Which of 12 crystals of space group C2/m has a Young's modulus of 55.1 GPa, within 1.0 GPa? The Young's modulus is calculated with PBE+D3(BJ) in GPAW, one candidate at a time. From earlier calculations, the candidates have the following values of formation energy:

<table>
<tr><th>candidate</th><th>formation energy (eV/atom)</th></tr>
<tr><td>CaCdBr4</td><td>-1.68</td></tr>
<tr><td>CaCdI4</td><td>-1.41</td></tr>
<tr><td>InTe</td><td>-0.27</td></tr>
<tr><td>MgCdCl4</td><td>-1.60</td></tr>
<tr><td>BiBr3</td><td>-0.98</td></tr>
<tr><td>ZnCdCl4</td><td>-1.19</td></tr>
<tr><td>GeSeS</td><td>-0.26</td></tr>
<tr><td>CaCdCl4</td><td>-1.87</td></tr>
<tr><td>PtSnS4</td><td>-0.52</td></tr>
<tr><td>ZrHfSn2Se4S4</td><td>-0.91</td></tr>
<tr><td>LiBiCl4</td><td>-1.37</td></tr>
<tr><td>MgZnBr4</td><td>-1.38</td></tr>
</table>

Among crystals of space group C2/m, a higher formation energy has mostly gone with a higher Young's modulus in earlier results, and the search uses this as a guide.

The calculation for CaCdCl4 comes first and yields 25.9 GPa. Since the value lies below the target, BiBr3 is chosen next for its higher formation energy of -0.98 eV/atom. It yields 13.6 GPa. This goes against the rule of thumb: the value for BiBr3 lies further from the target. Other factors besides the formation energy play a part. To raise the result, a crystal with a higher formation energy is taken: GeSeS (-0.26 eV/atom). Its result is 55.8 GPa. The result lies within the tolerance, so this crystal is the one sought. The search took three runs.